I tried to determine the biaxial strain in the (001) plane at which Cu2ZnSnSe4 (I-4) reaches a volume per atom of 23.19 Å³, allowing a deviation of 0.03 Å³. All runs were done with PET-MAD-S 1.6 in UPET. Only -1.2, 0, +1.2 and +2.4 % could be used as settings in my runs.

I started at +1.2 % and got 23.38 Å³. The value so far was too high. Since stretching a crystal usually gives it more volume, I moved to -1.2 %, which gave 22.98 Å³. From a linear estimate based on the last two runs, the target should be at about +0.1 %. I ran the closest available setting, 0 %, and got 23.19 Å³. The result is within the tolerance, which ended the search after three runs.

The runs I made, listed in the same order as I did them, are shown in this table.

```
strain (%)  volume per atom (Å³)
1.2                        23.38
-1.2                       22.98
0                          23.19
```